# Locating the share of Sb replaced by As at which AlGa2InSb4 (Cm) attains a required Debye temperature

Using UPET 0.3.1 with PET-OMAD-S, we determined which share of Sb replaced by As brings the Debye temperature of AlGa2InSb4 (Cm) to 232.5 K, allowing a deviation of 3.0 K. Runs are available at 0, 25, 50, 75 and 100 % and at no other settings.

A calculation at 25 % gives a value of 239.5 K.

This is too high, and since a single run does not indicate which direction to take, a second run was performed at 75 %. It gives 275.0 K.

The last step went in the wrong direction, so the next run was made on the other side, at 0 %. It gives 231.0 K.

The target of 232.5 K is met at 0 %, where the value is 231.0 K. This required three runs in total.

Interpolated between the calculated settings, the exact value 232.5 K lies at approximately 4.4 %.

All runs described above are summarised below, in the order in which they were performed.

| share replaced (%) | elastic Debye temperature (K) |
|---|---|
| 25 | 239.5 |
| 75 | 275.0 |
| 0 | 231.0 |